At which biaxial strain in the (111) plane does the density of Ba2ZrPbO6 (Fm-3m) equal 7.30 g/cm³, within 0.01 g/cm³? Calculations with PBEsol in VASP settle it. The search is limited to -1.5, -0.75, 0, +0.75 and +1.5 %. Runs cannot be made at any other setting.

At -1.5 %, the first calculation gives 7.50 g/cm³. The value so far is too high. It is known that stretching a crystal usually lowers its density. The next setting is therefore 0 %. It gives 7.37 g/cm³. A linear estimate from the last two runs points to about +0.81 %. The closest setting that can be used is +0.75 %. The result there is 7.30 g/cm³. The target is met. The search ends here, after three runs.